Sought is the share of Ti replaced by Hf at which TiSi (Cmmm) has a lattice parameter a of 3.65 Å, within 0.01 Å. Calculations with PBEsol in VASP 6.6.1 are used. Results can be obtained at 0, 6.25, 12.5 and 25 % and at no intermediate or additional settings.

At 0 %, a value of 3.62 Å is obtained.

A result below the target was obtained at the very first setting, which lay at one end of the range. Only one direction was therefore left open, and 12.5 % was run next, giving 3.65 Å.

This result lies within the tolerance of the target value, so no further runs were made.